At what strain along [100] under uniaxial stress does the volume per atom of NiPdSiGe (Pmc2_1) come to 14.422 Å³, within 0.007 Å³? I answered this with PET-OMat-S calculations in UPET 0.3.1. Only a fixed set of settings was available for the calculations, namely -2.4, -1.2, 0, +1.2 and +2.4 %, so the answer has to be one of these.

At +1.2 %, the first calculation gives 14.395 Å³. It is known that stretching a crystal usually gives it more volume. As the result up to this point was too low, this pointed towards +2.4 %, which gave 14.427 Å³. The result is within the tolerance of the target, so the search finished after two runs. Interpolation between the runs places exactly 14.422 Å³ at about +2.21 %.